**Picking one crystal from crystals that contain sodium by its formation energy**

The question is which of 13 crystals that contain sodium reaches a formation energy of -1.600 eV/atom, within 0.100 eV/atom. Candidates are calculated one after another using PBEsol in SIESTA 5.4.2.

Each candidate and its volume per atom, computed earlier:

\begin{tabular}{lr}
\hline
candidate & volume per atom (Å³) \\
\hline
NaLi2LaBi2 (P-3m1) & 25.4 \\
Na2NiO2 (Immm) & 12.2 \\
NaGe3 (Cu3Au type) & 19.3 \\
NaSbTe2 (R-3m) & 31.3 \\
KNaGeF6 (F-43m) & 15.2 \\
NaSnHBr2 (P4/mmm) & 27.0 \\
NaLi3AgBr2Cl3 (Imm2) & 20.2 \\
Na2GeO3 (Cmc2\_1) & 14.0 \\
NaLaZr2O6 (P4/mmm) & 13.8 \\
NaGa2CuO4 (P-6m2) & 11.8 \\
NaSbTeSe (P2/m) & 28.7 \\
NaN3 (C2/m) & 14.5 \\
NaSbTeSe (R3m) & 28.4 \\
\hline
\end{tabular}

The choice follows earlier results for crystals that contain sodium: those with a larger volume per atom mostly have a higher formation energy as well.

First candidate: Na2NiO2, with a formation energy of -1.248 eV/atom.

That is too high, so the next candidate should have a smaller volume per atom: NaGa2CuO4, with 11.8 Å³, which gives -1.515 eV/atom.

This is the crystal sought, and the search ends.